We look for a minimum direct gap of 1.0 eV, within 0.1 eV, among 15 crystals that contain aluminium. The minimum direct gap is calculated with WC in Quantum ESPRESSO, one candidate at a time. The structures used here come from an earlier relaxation with r2SCAN.

Here is the mean atomic mass of each candidate. These values are already known.

```json
[
  {"candidate": "AlBiO3", "structure": "R3c", "mean atomic mass (u)": 57},
  {"candidate": "Sc3AlN4", "structure": "P2/m", "mean atomic mass (u)": 27},
  {"candidate": "KAlMo2O8", "structure": "P-3m1", "mean atomic mass (u)": 32},
  {"candidate": "TaAl2BiO8", "structure": "P2", "mean atomic mass (u)": 48},
  {"candidate": "AlBN2", "structure": "R3m", "mean atomic mass (u)": 16},
  {"candidate": "Sc3Al3In2N8", "structure": "Cm", "mean atomic mass (u)": 35},
  {"candidate": "AlGa3TlP5", "structure": "R3m", "mean atomic mass (u)": 60},
  {"candidate": "AlAgSe2", "structure": "I-42d", "mean atomic mass (u)": 73},
  {"candidate": "Al3Ga5N8", "structure": "P3m1", "mean atomic mass (u)": 34},
  {"candidate": "CsAlC2O6", "structure": "R-3", "mean atomic mass (u)": 28},
  {"candidate": "AlGaB4N6", "structure": "Pm", "mean atomic mass (u)": 19},
  {"candidate": "ScAlN2", "structure": "Cm", "mean atomic mass (u)": 25},
  {"candidate": "AlGaAg2O4", "structure": "P-3m1", "mean atomic mass (u)": 47},
  {"candidate": "Al2InBN4", "structure": "P3m1", "mean atomic mass (u)": 29},
  {"candidate": "Al2CuAgTe4", "structure": "I-4", "mean atomic mass (u)": 92}
]
```

Earlier results give us a rule of thumb for crystals that contain aluminium. When the mean atomic mass is higher, the minimum direct gap is mostly smaller. This guides which candidate we try.

1. The first candidate is Al3Ga5N8. Its minimum direct gap comes out as 2.5 eV.
2. We are above the target. So we look for a higher mean atomic mass. AlBiO3, at 57 u, gives 2.9 eV.
3. For AlBiO3, the value went the wrong way. The rule of thumb did not hold here. The mean atomic mass is only part of the story, so we continue. We are above the target. So we look for a higher mean atomic mass. Al2CuAgTe4, at 92 u, gives 1.0 eV.

So the search ends here, after three runs. This is the crystal we wanted.